## Finding a crystal with a chosen mean nearest-neighbour distance among crystals that contain carbon

This section describes a search over 13 crystals that contain carbon. The target is a mean nearest-neighbour distance of 1.3519 Å, with a tolerance of 0.0500 Å, and each mean nearest-neighbour distance is computed with rVV10 in VASP, one candidate at a time.

The mean atomic mass is known beforehand for all candidates and is given in the following table.

| candidate | structure | mean atomic mass (u) |
|---|---|---|
| H4SeCN2 | P2_1/c | 15.4 |
| TiSi3SnC3 | P3m1 | 35.9 |
| H8C14N | C2/c | 8.3 |
| InHgB2C2 | P-3m1 | 60.2 |
| HfC | rock salt | 95.3 |
| PbH22C16Br6N2F2 | P-1 | 19.7 |
| H4C5 | P2_1/c | 7.1 |
| Se2C | Pnma | 56.7 |
| TaGeSnC | R3m | 96.1 |
| SiH22C16Br6N2F2 | P-1 | 16.1 |
| H13C14S2N2 | P-1 | 8.8 |
| Se2C | Pna2_1 | 56.7 |
| As2TeH4C | P2_1/c | 36.7 |

Earlier results suggest a useful rule for crystals that contain carbon: those with a higher mean atomic mass mostly have a larger mean nearest-neighbour distance. The search followed this rule.

We start with H13C14S2N2, which gives 1.2079 Å. Too low, so we move to a higher mean atomic mass. The candidate PbH22C16Br6N2F2 has 19.7 u and gives 1.3430 Å. This crystal therefore meets the requirement, which completes the search after two runs.